## Setting the mean nearest-neighbour distance of Ba2CuTeSe6 (I4/m) by pressure

At what pressure does the mean nearest-neighbour distance of Ba2CuTeSe6 (I4/m) reach 2.685 Å, within 0.001 Å? We answer this with PBEsol calculations in VASP 6.6.1. Only 0, 0.5, 1 and 1.5 GPa can be used as settings for the runs.

The first run, at 0 GPa, gives 2.692 Å.

So far the result is too high, and pressure usually brings the atoms closer together. That points to 0.5 GPa, which gives 2.685 Å.

Close enough to 2.685 Å, so the search is complete.